**Mean nearest-neighbour distance of PbTiO3 (P4mm) as a function of strain along [001] under uniaxial stress**

For PbTiO3 (P4mm), the mean nearest-neighbour distance should be 1.994 Å, within 0.001 Å. Which strain along [001] under uniaxial stress gives this? PBEsol calculations in VASP are used to find out. Runs are possible only at -1.5, 0, +1.5 and +3 %.

Start at +3 %. The result is 1.990 Å. The first run sat at an end of the range. Its value was too low. So only the settings on one side are left. We try 0 % next and get 1.999 Å. A linear estimate from the last two runs gives about +1.7 %. The closest setting we can use is +1.5 %. The result is 1.994 Å. The search ends here. At +1.5 %, the value is 1.994 Å, within the tolerance.